Aim: find which of 15 crystals that contain gallium reaches a formation energy of −0.3396 eV/atom, give or take 0.0500 eV/atom. Method LDA, program ABINIT 10.8.3, one crystal at a time.

I collect the volume per atom of each candidate from earlier calculations in the table below.

```
candidate     structure  volume per atom (Å³)
AlGaO3              R3c                   8.8
CaGa2              R-3m                  22.7
Al2GaAsP2         I-4m2                  20.6
GaInSb2            P3m1                  30.5
ZnGaInTe4           I-4                  30.0
Ba2AlGaSi2H2         Cm                  19.6
Ga4SbAs3          I-42m                  23.3
ScAl2Ga3N6         P31m                  11.1
Ga2CdS4             I-4                  21.3
AlGaCdS4            I-4                  21.2
Al2GaN3           I-4m2                  10.5
GaInN2            I-42d                  12.9
GaAlN2            P-4m2                  10.6
YGa5N6             P3m1                  12.0
ScGa5N6            P3m1                  11.5
```

In earlier results for crystals that contain gallium, volumes per atom and formation energies mostly rise together, a larger volume per atom with a higher formation energy. That guides which candidate I try.

I begin with AlGaCdS4 and get −0.9271 eV/atom. The result is too low. Next is ZnGaInTe4, with a volume per atom of 30.0 Å³, which is larger. It gives −0.3178 eV/atom. This crystal meets the target of −0.3396 eV/atom, and the search is over.